The question was which of 11 crystals of space group Cm that contain nitrogen had a band gap of 1.3 eV, within 0.1 eV. I calculated the band gap for one candidate at a time with PBEsol in Quantum ESPRESSO 7.5. Values of mean nearest-neighbour distance for all candidates were available from earlier calculations, as follows:

| candidate | mean nearest-neighbour distance (Å) |
|---|---|
| Sc3AlIn3N7 | 2.19 |
| GaIn4BN6 | 1.86 |
| YSc4AlGaN7 | 2.13 |
| B6PN5 | 1.60 |
| W3Mo5N8 | 2.14 |
| AlGa2P2N | 2.08 |
| Hf2Si3GeN8 | 1.86 |
| Ta3VN4O4 | 1.89 |
| Sc3Al2BN6 | 1.83 |
| Zr3Nb3CN5 | 2.19 |
| Nb2VN3 | 2.11 |

I relied on a trend seen in earlier results for crystals of space group Cm that contain nitrogen: a larger mean nearest-neighbour distance mostly came with a smaller band gap.

I started with W3Mo5N8, which gave 0.0 eV. That was too low, so I took a crystal with a smaller mean nearest-neighbour distance next: Sc3Al2BN6, with a mean nearest-neighbour distance of 1.83 Å. It gave 2.2 eV. A linear estimate from the previous two results put the target at a mean nearest-neighbour distance near 1.96 Å. Next was Ta3VN4O4, whose mean nearest-neighbour distance of 1.89 Å was the closest left, and it came out at 1.2 eV. With this crystal inside the tolerance, the search was complete after three runs.